Task: among 12 crystals that contain gallium, find one with an effective electron mass of 0.517 mₑ ± 0.020 mₑ. Each candidate is calculated separately with HISS in the unnamed plane-wave code. Table: band gap of each candidate, from earlier calculations.

| candidate | structure | band gap (eV) |
|---|---|---|
| YGaO3 | R-3c | 7.25 |
| Al2GaIn2As5 | R3m | 1.42 |
| Al2Ga4P3N3 | P3m1 | 0.56 |
| MgGaInSe4 | R3m | 0.83 |
| Al2GaInB2Sb6 | C2 | 0.63 |
| Ga2CuAgTe2SeS | P1 | 1.79 |
| AlGa2Au3O6 | C2/m | 2.12 |
| Al2Ga4Sb3P3 | P3m1 | 0.52 |
| LiGa2AgSe4 | I-4 | 2.83 |
| GdGaO3 | C2/m | 5.74 |
| Al2GaIn2P5 | R3m | 2.22 |
| Al2GaIn2N5 | R3m | 2.74 |

Earlier results for crystals that contain gallium show that those with a larger band gap mostly have a larger effective electron mass. This guides the choice of candidates.

The first candidate is Al2GaIn2P5, with an effective electron mass of 0.344 mₑ. Below the target. Next is GdGaO3, whose band gap is larger at 5.74 eV, with a result of 0.404 mₑ. Since that is too low, YGaO3, with a larger band gap of 7.25 eV, is next. Result: 0.531 mₑ. This crystal matches the target value 0.517 mₑ, so the search stops after three runs.